Tuning the volume per atom of CaF2 (fluorite) by pressure

For CaF2 (fluorite), the pressure is varied until the volume per atom comes within 0.10 Å³ of 13.50 Å³, with each setting calculated in UPET at the PET-MAD-S 1.6 level. Only the settings 0, 5, 10 and 20 GPa are available for runs.

Starting at 10 GPa, the first result is 12.28 Å³.

The next setting is 0 GPa, since the value so far is too low and pressure lowers the volume per atom. The run with 0 GPa returns 13.50 Å³. The target is thereby met within the tolerance, so no further runs are made.